Among 15 crystals of space group P4/nmm, one with a transverse speed of sound of 2.50 km/s to within 0.10 km/s is sought. Candidates are calculated one after another, using PET-OMat-S in UPET. The candidates and their mean nearest-neighbour distance, known from earlier calculations, are as follows.

| candidate | mean nearest-neighbour distance (Å) |
|---|---|
| PtW | 2.7393 |
| LaZn2GaAs | 2.6846 |
| LiAlGe | 2.6292 |
| NbSiP | 2.5644 |
| NaTiAs | 2.7686 |
| LiBeSb | 2.6476 |
| SmBiTe | 3.2068 |
| GaIrRe6 | 2.6739 |
| TiMnCo4Sn2 | 2.6083 |
| AlFe2Co4Ge | 2.4643 |
| HfCoNiSi2 | 2.3743 |
| Mn2GaCo4Si | 2.4361 |
| MoSiGe | 2.6154 |
| MnInNiCu | 2.6280 |
| NbSiAs | 2.6252 |

The selection relies on a trend seen in earlier results for crystals of space group P4/nmm: a larger mean nearest-neighbour distance mostly accompanies a lower transverse speed of sound.

The search begins with NaTiAs, which gives 2.31 km/s. As the result lies below the target, PtW is chosen next for its smaller mean nearest-neighbour distance of 2.7393 Å. It yields 2.07 km/s. Contrary to expectation from the mean nearest-neighbour distance, the result for PtW is further from the target. The search proceeds with the remaining candidates. With the value too low, the next choice is LiBeSb, whose mean nearest-neighbour distance of 2.6476 Å is smaller. The calculation gives 2.07 km/s. With the value too low, the next choice is NbSiP, whose mean nearest-neighbour distance of 2.5644 Å is smaller. The calculation gives 4.45 km/s. From the last two results, a linear estimate locates the target at a mean nearest-neighbour distance of about 2.6326 Å. LiAlGe, at 2.6292 Å, is the closest candidate left and gives 2.49 km/s. This lies within the tolerance, which identifies this crystal as the one sought.